# Searching crystals that contain tantalum for a target formation energy

Among 9 crystals that contain tantalum, we look for a formation energy of -2.288 eV/atom, with a tolerance of 0.080 eV/atom. The formation energy is calculated with LDA in VASP 6.6.1, one crystal after another. Here are the mean nearest-neighbour distances of the candidates, from calculations done before.

```
candidate   structure  mean nearest-neighbour distance (Å)
TaSbO5             Pm                                 1.91
TiTaGe2          Amm2                                 2.68
ZrTiTa2Si4       Pmm2                                 2.60
TiTa2CN2         Amm2                                 2.06
TaNbN2            P-6                                 2.07
TaNbN2           P3m1                                 1.96
TaNb3C2N2          Cm                                 2.08
Hf5TaSi2C4      P-3m1                                 2.32
TiTaCrC         P-3m1                                 2.25
```

Earlier results for crystals that contain tantalum show that those with a larger mean nearest-neighbour distance mostly have a higher formation energy. This guides the choice of candidates.

The search begins with TiTaCrC. Its calculated formation energy is -0.154 eV/atom.

Since the value is too high, we move to TaSbO5, which has a smaller mean nearest-neighbour distance (1.91 Å). The result is -2.387 eV/atom.

A linear estimate from the last two results places the target near a mean nearest-neighbour distance of 1.93 Å. The closest remaining candidate is TaNbN2 (P3m1), with 1.96 Å. It gives -1.103 eV/atom.

We did not find the crystal we were looking for. The results and the guiding rule narrow the mean nearest-neighbour distance down to the range from 1.91 Å to 1.96 Å, yet no untried candidate on our list sits inside it. Of everything computed, TaSbO5's value of -2.387 eV/atom came closest.